**Which of the crystals that contain oxygen comes closest to the wanted band gap**

This search runs through 11 crystals that contain oxygen to find a band gap of 1.7 eV, allowing 0.1 eV. Calculations with PBEsol in GPAW are done for one crystal at a time.

The formation energy of each candidate is known from earlier calculations and is listed below.

\begin{tabular}{lrr}
\hline
candidate & structure & formation energy (eV/atom) \\
\hline
Sr2RuBiO6 & Fm-3m & -1.7942 \\
ZrTi2GeO8 & I-4m2 & -2.5789 \\
Ba3Mn2O8 & R-3m & -2.3340 \\
BaSr2Ru3O9 & P4/mmm & -1.8423 \\
TiSiGe2N4O2 & P1 & -1.1488 \\
Mg3SeO2 & P-3m1 & -1.9533 \\
Sr2ZnTeO6 & I4/m & -2.1094 \\
Ba3ZrHf2O9 & P4/mmm & -3.3984 \\
Ag2H2SeO & Pm & -0.2104 \\
CsLuSn2O6 & I-42m & -1.9736 \\
InAuO2 & R-3m & -0.9913 \\
\hline
\end{tabular}

Previous results for crystals that contain oxygen relate the two properties. Those with a higher formation energy mostly have a smaller band gap, and this directs the choice.

The first candidate is BaSr2Ru3O9. Its band gap comes out as 0.0 eV.

A value below the target calls for a lower formation energy. The choice is Ba3ZrHf2O9, whose formation energy is -3.3984 eV/atom, and its result is 3.3 eV.

A linear estimate places the target at a formation energy of about -2.6439 eV/atom. Among those not yet calculated, ZrTi2GeO8 comes closest with -2.5789 eV/atom. It yields 1.8 eV.

This crystal fulfils the condition. The search ends after three runs.